This section reports on a search for the strain along [100] under uniaxial stress at which GaInTeSe (Fmmm) attains a volume per atom of 29.84 Å³, with a tolerance of 0.03 Å³. All runs use PBE in CP2K. Runs are possible at 0, +1.2, +2.4 and +3.6 % and at no other settings.

The initial run was made at 0 % and produced 29.62 Å³. Because stretching a crystal usually gives it more volume, a value that is too low indicates which side of the range to pursue. The run at +1.2 % was chosen on that basis and yields 29.83 Å³. The result is within the tolerance, so no further runs are required.